Finding a target formation energy among crystals that contain magnesium

Question: which of 11 crystals that contain magnesium has a formation energy of -2.2999 eV/atom, within 0.0800 eV/atom? Method: HSE06 in the unnamed plane-wave code, one candidate per run. Earlier calculations provide these values of the volume per atom:

| candidate | structure | volume per atom (Å³) |
|---|---|---|
| Mg2ZnCd2S5 | Imm2 | 23.2 |
| MgMoO4 | I4_1/a | 11.0 |
| MgMnW2O8 | P-1 | 11.3 |
| MgSn2As2 | R-3m | 24.1 |
| Mg2Sc6C | Fm-3m | 21.9 |
| MgInAgSe3 | Cm | 27.7 |
| MgCd2Se3 | Cc | 28.1 |
| Mg4ZnNi3O8 | P-6m2 | 11.0 |
| MgBeGe2As4 | I-4 | 22.2 |
| MgTiO3 | R3c | 10.1 |
| Mg2SiGeSe6 | R3 | 21.7 |

Earlier results for crystals that contain magnesium show that a larger volume per atom mostly goes with a higher formation energy. This guides the choice of candidates.

Starting with MgSn2As2 gives -0.2452 eV/atom. This is too high. A crystal with a smaller volume per atom is next: MgTiO3, with 10.1 Å³. It gives -3.0787 eV/atom. The value falls short. Moving to a larger volume per atom, the next candidate is MgMnW2O8 (11.3 Å³). It gives -2.3053 eV/atom. That is close enough to -2.2999 eV/atom. This crystal is the one looked for.